The strain along [100] under uniaxial stress is varied until the mean nearest-neighbour distance of Cs2TaAgS4 (Fddd) equals 2.6297 Å to within 0.0010 Å. Each run is a calculation with PBEsol in VASP. The set of admissible settings is restricted to -1.5, 0, +1.5 and +3 %.

The first run, at 0 %, gives 2.6263 Å.

With the value too low, the relation that stretching a crystal usually moves its atoms apart determines the side on which to continue. The run at +1.5 % returns 2.6330 Å. The target of 2.6297 Å lies between the results for 0 % and +1.5 %, which are neighbouring settings, but neither result is within the tolerance. The closer of the two is +1.5 %, with 2.6330 Å. Linear interpolation between the two results places the target at about +0.8 %.